### Finding the strain along the line at right angles to a shortest lattice vector under uniaxial stress that gives MnCdCl4 (single layer) the wanted electron affinity

This search concerns MnCdCl4 (single layer). We want the strain along the line at right angles to a shortest lattice vector under uniaxial stress at which its electron affinity is 3.667 eV, within 0.006 eV. All runs use PBE+U in VASP 6.6.1. Before these calculations, the structures were relaxed with a different method, PBEsol. Pick the setting from this list: -2, -1, 0, +1 and +2 %. Other values cannot be run.

At 0 %, the first run gives 3.614 eV.

This is too low. One run does not show which way to go. So we make a second run at +2 %. It gives 3.671 eV.

With 3.671 eV at +2 %, the target is met. In total we made two runs.

If we interpolate between the runs, we get exactly 3.667 eV at about +1.86 %.